The question is at which biaxial strain in the (0001) plane the isotopically pure lattice thermal conductivity at 300 K of GaAlN2 (P3m1) reaches 120.85 W/(m K), within 3.00 W/(m K). Calculations with PET-OMAD-S in UPET answer it. Calculations can be performed at 0, +1, +2 and +3 % and at no other setting.

At 0 %, the first run gives 177.80 W/(m K).

The first run used a setting at one end of the range. Its result was too high. Only settings on one side now remain. The next run uses +2 %. It gives 142.93 W/(m K).

A linear estimate from the last two runs gives about +3.3 %. The closest setting available is +3 %. The run there gives 120.91 W/(m K).

The tolerance is met. The search concludes with three runs in total.